The pressure is varied until the calculated lattice parameter a of ZnSnO2 (P2_1/m) comes within 0.01 Å of 4.68 Å. All runs use rev-vdW-DF2 in VASP. The setting can take only the values 0, 5, 10 and 15 GPa, and no others are available for calculation.

Starting at 15 GPa, the calculation gives 4.57 Å. At this stage the result was too low. It is known that pressure usually shortens the lattice parameters. Accordingly, the search moved to 5 GPa, where the calculated value was 4.69 Å. This satisfies the tolerance. In total the search comprised two runs.